## Screening single layers that contain selenium for a target minimum direct gap

This brief records a search among 11 single layers that contain selenium for a minimum direct gap of 0.77 eV (tolerance 0.06 eV). Each candidate is calculated in turn with VASP at the r2SCAN+D3(BJ) level. The mean nearest-neighbour distance of each candidate is known from earlier calculations and is listed below.

```
candidate    mean nearest-neighbour distance (Å)
TiSn2Se6                                  2.6355
Ga3In3Se4S2                               2.4721
HgSnSe2                                   2.6768
In4TeSe2S                                 2.6285
GaIn3Se2S2                                2.4926
GaSb3Te2Se4                               2.7305
Hf2TiSe3S3                                2.5245
TiPt2Se4S2                                2.4365
Al8Te2Se3S3                               2.4234
CdSnTeSe                                  2.7622
HfPt3Se5S3                                2.4602
```

The selection is guided by a trend seen in earlier results for single layers that contain selenium: those with a larger mean nearest-neighbour distance tend to have a smaller minimum direct gap.

The search starts with HfPt3Se5S3, and the result is 1.12 eV. The last value being too high, GaIn3Se2S2 follows, with a larger mean nearest-neighbour distance of 2.4926 Å. It returns 2.14 eV. GaIn3Se2S2 does not follow the expected trend: its result lies further from the target. This shows that mean nearest-neighbour distance is not all that counts. The search continues. Since the value exceeds the target, the next candidate has a larger mean nearest-neighbour distance. This is GaSb3Te2Se4 (2.7305 Å), which yields 0.67 eV. A linear estimate places the target at a mean nearest-neighbour distance of about 2.7143 Å. The closest remaining choice, HgSnSe2 with 2.6768 Å, returns 0.53 eV. The value for HgSnSe2 runs counter to the rule of thumb, moving away from the target. Mean nearest-neighbour distance is therefore not the sole guide, and further candidates are considered. Since the value falls short of the target, the next candidate has a smaller mean nearest-neighbour distance. This is TiSn2Se6 (2.6355 Å), which yields 0.81 eV. This candidate satisfies the target within the tolerance, which completes the search after five runs.